The question is which share of Cd replaced by Zn brings the band gap of Ga2Cd3GeO8 (Cm) to 2.97 eV, within 0.05 eV. Calculations with PBE0@PBE in GPAW answer it. All crystal structures come from an earlier relaxation with PBE. The available settings are 0, 33.3, 66.7 and 100 %. No others can be run.

First setting: 33.3 %. Result: 2.76 eV. The result lies below the target. With one point, the trend is unknown. The next run, at 100 %, gives 3.39 eV. A straight line through the last two runs reaches the target near 56 %. The nearest available setting is 66.7 %. It gives 2.98 eV. The value falls inside the tolerance. The search took three runs in all.